### Searching among crystals that contain manganese for a chosen band gap

The question is which of 10 crystals that contain manganese has a band gap within 0.100 eV of 3.808 eV. Calculations with r2SCAN0 in VASP are made for one candidate after another. The structures were not relaxed at the level used here. They were relaxed beforehand with PBEsol.

The following table lists the mean atomic mass, which is known for every candidate.

```
candidate          structure  mean atomic mass (u)
RbMnF3      cubic perovskite                 39.48
MnHgS2                    Cm                 79.91
MnZnCd2Te4                Cm                106.94
MnTe                  Cmc2_1                 91.27
LiMnPO4                  I-4                 22.41
LiMnPO4              P-42_1m                 22.41
MnCdTe2                   Cm                105.64
MnS                   Cmc2_1                 43.50
LiMnPO4                P-42c                 22.41
MnCdS2                    Cm                 57.87
```

Earlier results for crystals that contain manganese show that those with a higher mean atomic mass mostly have a smaller band gap. This guides the choice of candidates. MnCdTe2 is calculated first. The result is 3.237 eV. Being below the target, this calls for a candidate with a lower mean atomic mass. MnTe, at 91.27 u, gives 3.869 eV. The result meets the target of 3.808 eV within the tolerance. This crystal is the one sought, and the search ends after two runs.